**Tuning the basal-plane Drude plasma energy of HfB2 (P6/mmm) through the pressure**

We look for the pressure that gives HfB2 (P6/mmm) a basal-plane Drude plasma energy of 4.865 eV, within 0.005 eV, using PBEsol calculations in the unnamed plane-wave code. The available runs cover 0, 2.5, 5, 7.5 and 10 GPa and nothing in between.

The first run, at 0 GPa, gives 4.813 eV.

The search began at one boundary of the settings, where the value proved too low. Moving to the only side left, it tries 5 GPa and finds 4.868 eV.

This result falls inside the tolerance, and the search stops here.

An interpolation between the runs places exactly 4.865 eV near 4.73 GPa.